We want the band gap of Si3GeO8 (P-4) to be 7.071 eV, within 0.005 eV. The question is which biaxial strain in the (001) plane gives this. Calculations with HSE06@PBE in GPAW answer it. The atomic positions and cells had already been relaxed with PBEsol. A calculation is possible at 0, +0.8, +1.6 and +2.4 %, but at no other setting.

We start at +2.4 %. The result is 7.026 eV. Since the first run sits at the end of the range and gives a value that is too low, only one direction is open. We try +1.6 %. This gives 7.056 eV.

Right direction, not far enough. Next is +0.8 %, which gives 7.083 eV. The answer is that no available setting works. The target 7.071 eV lies between the results of the neighbours +0.8 % and +1.6 %, and both are outside the tolerance. The closest is +0.8 %, giving 7.083 eV. A straight line through the two results reaches the target near +1.16 %.